Using PBEsol in VASP, candidates from 9 films with (10-10) faces that contain nitrogen are calculated in turn to find an ionisation energy of 5.483 eV, within 0.060 eV. Earlier calculations give the mean nearest-neighbour distance of every candidate:

```
candidate             crystal structure                    film  mean nearest-neighbour distance (Å)
ScAl3In2N6(10-10)                  P31m                   9.8 Å                                 1.91
Sc2GaN3(10-10)                    P-3m1                   5.4 Å                                 1.96
Sc5AlN6(10-10)                     P31m                   5.4 Å                                 2.01
Sc4Ga3Bi2N9(10-10)                    –  8 Å, Bi at the surface                                 2.09
Al4As3N(10-10)                        –  14 Å, N at the surface                                 2.25
Al2BN3(10-10)                         –   8 Å, B at the surface                                 1.69
ScInN2(10-10)                      R-3m                   3.8 Å                                 2.13
Al2Ga3SbAs3N3(10-10)               P31m                   5.1 Å                                 2.08
AlN(10-10)                     wurtzite                  13.5 Å                                 1.85
```

For films with (10-10) faces that contain nitrogen, earlier calculations found a lower ionisation energy mostly where the mean nearest-neighbour distance is larger. The next candidate is picked on that basis.

The first candidate is Al2Ga3SbAs3N3(10-10). Its ionisation energy comes out as 4.745 eV. That is below the target, so the next candidate should have a smaller mean nearest-neighbour distance: Sc2GaN3(10-10), whose mean nearest-neighbour distance is 1.96 Å. It gives 5.239 eV. A straight line through the last two results puts the target at a mean nearest-neighbour distance of about 1.90 Å. Of those left, ScAl3In2N6(10-10) comes nearest (1.91 Å) and gives 5.482 eV. Close enough to 5.483 eV, so this crystal is the one looked for.